Adjusting strain along [0001] under uniaxial stress to reach a specified density in WMoSe3S (P3m1)

At which strain along [0001] under uniaxial stress does the density of WMoSe3S (P3m1) reach 7.87 g/cm³, within 0.02 g/cm³? Calculations with rev-vdW-DF2 in VASP are used to find it. Only the settings -3, -1.5, 0, +1.5 and +3 % are available for runs.

Starting at 0 % gives 7.65 g/cm³. Because stretching a crystal usually lowers its density, a value that is too low calls for a move toward −1.5 %. That run gives 7.75 g/cm³.

From the last two runs, a linear estimate gives roughly −3.3 %. The closest setting that can be used is −3 %. It yields 7.86 g/cm³. This is within the tolerance, and the search ends after three runs.